Which of 10 crystals that contain lithium has a volume per atom of 12.6 Å³, within 0.5 Å³? We calculate the volume per atom candidate by candidate with PBE in GPAW 26.7.0. We start from the mean atomic mass, which is known for all candidates:

| candidate | structure | mean atomic mass (u) |
|---|---|---|
| SrLi4TeC | R3m | 36.43 |
| LiZn2 | P6/mmm | 45.90 |
| LiBeAs | P6_3/mmc | 30.29 |
| LiInSn | half-Heusler | 80.16 |
| Li2PdC2 | P-3m1 | 28.86 |
| LiAgGe2B2 | P-3m1 | 46.95 |
| Li3TlTeSe2 | P4/mmm | 72.96 |
| Li2CuTeS3I | Cm | 53.51 |
| Li2CuP | Heusler | 27.10 |
| LiZn2Au | Heusler | 83.67 |

Earlier results indicate that, among crystals that contain lithium, the volume per atom is mostly larger when the mean atomic mass is higher. We let this guide the search.

The first candidate is Li2PdC2, and its volume per atom comes out as 13.4 Å³.

To lower the result, we pick Li2CuP, whose mean atomic mass is lower at 27.10 u. The calculation gives 12.7 Å³.

The value meets the target of 12.6 Å³ within the tolerance, so this crystal is the one we want.